### Finding the right share of In replaced by Ga for a chosen volume per atom in In2S3 (R-3c)

We want the share of In replaced by Ga at which In2S3 (R-3c) has a volume per atom of 20.8 Å³, to within 0.2 Å³, and we find it with PBE calculations in the unnamed code. Only 0, 25, 50, 75 and 100 % are available as settings for the runs.

A first calculation at 75 % yields 19.8 Å³.

That lies below the target. To see which way to go, a second run is made at 50 %, and it gives 20.8 Å³.

This meets the target of 20.8 Å³ within the tolerance, so no further runs are needed. In all, the search took two runs.